This part searches for a value of the pressure that brings the lattice parameter c of ReW3Se8 (P-6m2) to 25.3351 Å. Results within 0.0700 Å count as a match. The method is PBE+D3(BJ), and the program is the unnamed code. We were limited to runs at 0, 1.5, 3, 4.5 and 6 GPa.

At 0 GPa, the first run gives 25.4676 Å.

So far the result is too high. Since pressure usually shortens the lattice parameters, the next setting should be 3 GPa. The run with 3 GPa gives 24.8121 Å.

The target lies between the results at 0 GPa and 3 GPa. So the next run is at 1.5 GPa, between them. It gives 25.0942 Å.

No setting meets the target of 25.3351 Å. It falls between the results for 0 GPa and 1.5 GPa, which are neighbours. Both results miss the tolerance. The best choice is 0 GPa, which gives 25.4676 Å. Linear interpolation puts the target at about 0.5 GPa.

The table below lists all runs described above, in the order they were made.

| pressure (GPa) | c (Å) |
|---|---|
| 0 | 25.4676 |
| 3 | 24.8121 |
| 1.5 | 25.0942 |